A crystal with a target minimum direct gap among crystals that contain tin

The question is which of 12 crystals that contain tin has a minimum direct gap of 0.69 eV, within 0.05 eV. The minimum direct gap is calculated with PBE+D3(BJ) in VASP 6.6.1, one candidate at a time. Previous calculations provide the formation energy for all candidates, as follows:

| candidate | structure | formation energy (eV/atom) |
|---|---|---|
| ZrHfSn2S8 | Pm | −1.0753 |
| MgSn3O4 | I4mm | −1.5922 |
| CdSnO2 | Cm | −1.2261 |
| SiSnSe2S2 | P2/m | −0.4400 |
| Ba2SnPbCl8 | P4mm | −1.8947 |
| ZnSn5O6 | Cm | −1.3026 |
| SiSn3Se8 | P-3m1 | −0.3261 |
| Pt2Sn2SeS7 | Cm | −0.4884 |
| ZrSnSe4 | P-3m1 | −0.8526 |
| SnPbAsP | R3m | 0.0919 |
| TiSn2Se3S3 | P3m1 | −0.6784 |
| ZnCd2SnO4 | Pmm2 | −1.1502 |

In earlier results for crystals that contain tin, the minimum direct gap was mostly smaller where the formation energy was higher. I took this as the guide for the search.

1. I started with SiSnSe2S2. Its minimum direct gap comes out as 0.78 eV.
2. Since the value is too high, the next choice is SiSn3Se8, whose formation energy is higher at −0.3261 eV/atom. The result is 0.69 eV.

That meets the target of 0.69 eV, and the search stops after two runs.